# Searching crystals of space group C222 for a target minimum direct gap

Here I try to find, out of 12 crystals of space group C222, one whose minimum direct gap is 3.510 eV within 0.100 eV. Each candidate is calculated separately with LDA in GPAW 26.7.0. The calculations start from structures previously relaxed with PBEsol.

I already have the mean atomic mass for every candidate, as listed here.

```
candidate  mean atomic mass (u)
Zr2HfTiO8                  44.7
Sn2CO6                     38.4
Ba2YTaF12                  48.3
WSi2O6                     37.3
TiSi2O6                    22.2
HfSi2O6                    36.7
Al2GaP3                    36.1
ZrSi2O6                    27.0
Si2SnO6                    30.1
Si2CO6                     18.2
TiGe2O6                    32.1
Si2GeO6                    25.0
```

I chose candidates with this in mind: among crystals of space group C222, earlier results show that the minimum direct gap is mostly smaller where the mean atomic mass is higher.

Starting with ZrSi2O6, I obtain a minimum direct gap of 5.057 eV. To bring the value down, I pick Al2GaP3, with a higher mean atomic mass (36.1 u), and get 1.498 eV. A linear estimate from the last two results points to a mean atomic mass near 31.0 u. The closest remaining candidate is Si2SnO6, at 30.1 u, which gives 3.169 eV. I am ending the search without a match. From the results so far and the rule that guided the search, the crystal I want should have a mean atomic mass between 27.0 u and 30.1 u, but none of the untried candidates falls in that range. The closest result was that of Si2SnO6, at 3.169 eV.